Which of 9 crystals of four elements has a band gap of 0.33 eV, within 0.07 eV? You calculate the band gap for one candidate at a time with PBE in VASP. We start from known values. The next table gives the formation energy of each candidate from earlier work.

```
candidate,formation energy (eV/atom)
La2ScInO6 (R3),-3.009
Mg2CdAsCl3 (P4/mmm),-1.123
MnZnPI (Cm),-0.163
Ge5SnTe4Se2 (Cm),-0.161
Cu3AsSe2S2 (Cmm2),-0.012
ZnW6SiTe6 (P-6),0.188
Mg2GeSnN4 (Pc),-0.455
In2B2AsP3 (Fmm2),0.099
Ga5SbAsP3 (P1),-0.329
```

For crystals of four elements, previous calculations show that formation energy and band gap mostly move in opposite directions. A higher formation energy thus points to a smaller band gap, and we choose accordingly.

You start with ZnW6SiTe6, which gives 0.00 eV. Since the value falls short of the target, Cu3AsSe2S2 comes next, with a lower formation energy of -0.012 eV/atom. It gives 0.00 eV. That is too low, so the next candidate has a lower formation energy: Ga5SbAsP3, with -0.329 eV/atom. It gives 0.80 eV. A straight line through the last two results puts the target at a formation energy of about -0.143 eV/atom. Of the candidates left, Ge5SnTe4Se2 comes nearest with -0.161 eV/atom, and it gives 0.44 eV. None of the untried candidates has a formation energy between -0.161 eV/atom and -0.012 eV/atom, the range that the results and the search rule point to. The search therefore ends without a match after four runs. The closest value comes from Ge5SnTe4Se2: 0.44 eV.